Search among 13 crystals of space group R-3m for a density of 8.1 g/cm³ within 0.2 g/cm³, calculating one candidate at a time with PBE in the unnamed code.

Mean atomic mass is known for all candidates and listed here:

```json
[
  {"candidate": "InBi2F3", "mean atomic mass (u)": 98.30},
  {"candidate": "SiCl", "mean atomic mass (u)": 31.77},
  {"candidate": "Se", "mean atomic mass (u)": 78.97},
  {"candidate": "GaGe", "mean atomic mass (u)": 71.18},
  {"candidate": "Mo2C3", "mean atomic mass (u)": 45.59},
  {"candidate": "W3Sn2P", "mean atomic mass (u)": 136.65},
  {"candidate": "Ga3P", "mean atomic mass (u)": 60.04},
  {"candidate": "MgBr", "mean atomic mass (u)": 52.10},
  {"candidate": "AlNi", "mean atomic mass (u)": 42.84},
  {"candidate": "CsSc", "mean atomic mass (u)": 88.93},
  {"candidate": "Mo", "mean atomic mass (u)": 95.95},
  {"candidate": "CsBr2", "mean atomic mass (u)": 97.57},
  {"candidate": "Ga2F", "mean atomic mass (u)": 52.81}
]
```

Among crystals of space group R-3m, a higher mean atomic mass has mostly gone with a higher density in earlier results. The choice follows this. Start with Ga2F. Its density is 5.6 g/cm³. The result is too low, so CsSc follows, its mean atomic mass higher at 88.93 u. Result 3.6 g/cm³. CsSc moved away from the target, against the rule of thumb, so mean atomic mass is not all that counts. The search continues. Since the value is too low, we look for a higher mean atomic mass. W3Sn2P has 136.65 u, and its result is 9.1 g/cm³. To bring the result down, InBi2F3 was tried, having a lower mean atomic mass of 98.30 u. It gives 8.2 g/cm³. This crystal lies within tolerance of the target, and the search is complete.